At what biaxial strain in the (0001) plane is the strain normal to the plane of ZrTiN2 (R-3m) equal to 0.667 %, within 0.100 %? PBEsol calculations in Quantum ESPRESSO give the answer. The available settings are -1.6, -0.8, +0.8 and +1.6 %, and no others can be run.

The search starts at -1.6 %, with a result of 1.395 %. So far the result is too high. Because a crystal that is stretched in a plane usually gets thinner across it, the search moves to -0.8 %, which gives 0.690 %. This meets the target of 0.667 % within the tolerance, and the search ends after two runs.